Let's search 10 crystals that contain titanium for one whose formation energy comes to -2.6684 eV/atom, within 0.1000 eV/atom, calculating one candidate at a time with PBE in GPAW 26.7.0. We can write down the mean nearest-neighbour distance for each candidate, since earlier calculations already give it:

| candidate | structure | mean nearest-neighbour distance (Å) |
|---|---|---|
| SrTi2PbO6 | Pmm2 | 1.9957 |
| TiSiPb2O6 | P4/mmm | 2.0401 |
| TiO2 | rutile | 1.9616 |
| HfTi3N4 | P4/mmm | 2.1067 |
| TiSnAs2S2 | Imm2 | 2.5330 |
| TiGaCu6 | P4/mmm | 2.6092 |
| TiVC2 | P4/mmm | 2.1162 |
| TiZn3 | Cu3Au type | 2.7704 |
| TiCo4Mo | F-43m | 2.4726 |
| TiTaNb2Co8 | P3m1 | 2.4893 |

Earlier results for crystals that contain titanium show that those with a larger mean nearest-neighbour distance mostly have a higher formation energy, so we use that to choose. The first candidate is TiTaNb2Co8, and it gives -0.2159 eV/atom. That is too high, so a crystal with a smaller mean nearest-neighbour distance comes next: TiO2, with a mean nearest-neighbour distance of 1.9616 Å. It gives -2.9965 eV/atom. Drawing a straight line through these two points, the target falls near a mean nearest-neighbour distance of 2.0239 Å. Closest among the remaining crystals is TiSiPb2O6 (2.0401 Å), which gives -2.0174 eV/atom. From a straight line through the last two results, we'd want a mean nearest-neighbour distance around 1.9879 Å. That points to SrTi2PbO6 (1.9957 Å), with a result of -2.7066 eV/atom. So the search is over, since this crystal is the one being looked for.